A target mean nearest-neighbour distance of 2.3518 Å, with a tolerance of 0.0010 Å, is set for Co3IrSi3Ge (R3). The required pressure is located by calculations with PBE in GPAW. No settings other than 0, 2.5, 5, 7.5 and 10 GPa can be used for runs.

A first run is made at 0 GPa and gives 2.3661 Å.

The value obtained so far is too high. Since pressure usually brings the atoms closer together, 2.5 GPa was run next, and 2.3614 Å was obtained.

A straight-line estimate through the last two points gives about 7.6 GPa. The nearest available setting is 7.5 GPa, and it yields 2.3517 Å.

This is within the tolerance, and the search ends after three runs.